**Finding the biaxial strain in the (001) plane that gives ZrTiO4 (I-4m2) a target volume per atom**

At which biaxial strain in the (001) plane does the volume per atom of ZrTiO4 (I-4m2) come to 13.029 Å³, within 0.010 Å³? To answer this, PET-OMat-S+D3(BJ) calculations are run in UPET 0.3.1 at several settings. Calculations are possible at -1, 0, +1 and +2 %. Settings in between these values are not covered.

The starting point is 0 %, and the result there is 12.932 Å³. The next setting follows from the fact that stretching a crystal usually gives it more volume. Since the value so far is too low, the run is made at +1 %, and the result is 13.023 Å³. With this result inside the tolerance, the workflow stops, having used two runs in total.